The task is to find a strain along [001] under uniaxial stress for BiSbO4 (Cmmm). At that strain along [001] under uniaxial stress, the volume per atom should be 14.845 Å³, within 0.007 Å³. Calculations with PBE in VASP answer this. The settings at which a calculation may be performed are restricted to 0, +0.8, +1.6 and +2.4 %.

The search begins at 0 %. There the value is 14.752 Å³. So far the result was too low. It is known that stretching a crystal usually gives it more volume. That pointed to +1.6 % as the next setting. The run gave 14.841 Å³. The target is met within the tolerance. That ends the search after two runs.